# Determination of the strain along [001] under uniaxial stress yielding a specified density for InBi (P4/nmm)

Calculations with PBE in VASP were used to find the strain along [001] under uniaxial stress at which InBi (P4/nmm) attains a density of 8.545 g/cm³, within 0.009 g/cm³. Runs are restricted to the settings -2.4, -1.2, 0, +1.2 and +2.4 %.

The calculation at 0 %, the first of the series, gave 8.589 g/cm³.

Because stretching a crystal usually lowers its density, a value that is too high indicates on which side the next setting should lie. Accordingly, +1.2 % was tried, with a result of 8.544 g/cm³. The value agrees with the target of 8.545 g/cm³ within the tolerance, and the search was therefore stopped after two runs.